Target: a density of 4.18 g/cm³ for Mg3Zn4O7 (R3m), within 0.01 g/cm³. Variable: biaxial strain in the (11-20) plane. Method: SevenNet-l3i5 in SevenNet. Runs can be made only at -1, 0, +1 and +2 %. Settings in between cannot be run.

Start at 0 %. Result: 4.29 g/cm³. Because stretching a crystal usually lowers its density and the current value is too high, the next setting to try is +2 %. This yields 4.19 g/cm³. The tolerance is met. The search stops here.